Among 10 crystals of space group P-43m, one with a mean nearest-neighbour distance of 1.8933 Å within 0.0200 Å is sought. Candidates are calculated one after the other with WC using SIESTA.

For all candidates, the mean atomic mass is known in advance and is given below.

```json
[
  {"candidate": "Si7C", "mean atomic mass (u)": 26.08},
  {"candidate": "VCu3S4", "mean atomic mass (u)": 46.23},
  {"candidate": "CuAg3I4", "mean atomic mass (u)": 111.84},
  {"candidate": "Mg3ZnTe4", "mean atomic mass (u)": 81.09},
  {"candidate": "VCu3Te4", "mean atomic mass (u)": 94.00},
  {"candidate": "VCu3Se4", "mean atomic mass (u)": 69.68},
  {"candidate": "Cd4SeS3", "mean atomic mass (u)": 78.10},
  {"candidate": "ZnCd3Se4", "mean atomic mass (u)": 89.81},
  {"candidate": "GaAl3N4", "mean atomic mass (u)": 25.84},
  {"candidate": "ZnCd3Te4", "mean atomic mass (u)": 114.13}
]
```

For crystals of space group P-43m, previous results suggest that the mean atomic mass and the mean nearest-neighbour distance tend to rise together: those with a higher mean atomic mass mostly have a larger mean nearest-neighbour distance. This serves as a guide in the present search.

The first candidate is ZnCd3Se4, with a mean nearest-neighbour distance of 2.5382 Å.

This value is too high, so a crystal with a lower mean atomic mass is considered next: GaAl3N4, whose mean atomic mass is 25.84 u. It gives 1.9069 Å.

The deviation from the target lies within the tolerance. This crystal is accordingly the one sought, found after two runs.